I wanted to find the biaxial strain in the (0001) plane at which SnSeS (P3m1) has a mean nearest-neighbour distance of 2.666 Å, give or take 0.002 Å, and used PBE+D3(BJ) in Quantum ESPRESSO to get there. My runs are limited to 0, +1, +2 and +3 %, with nothing in between.

My first run was at 0 %, which gives 2.643 Å.

At this point the value is too low. Since stretching a crystal usually moves its atoms apart, I moved to +2 %, which gave 2.665 Å.

That meets the target within the tolerance, after two runs.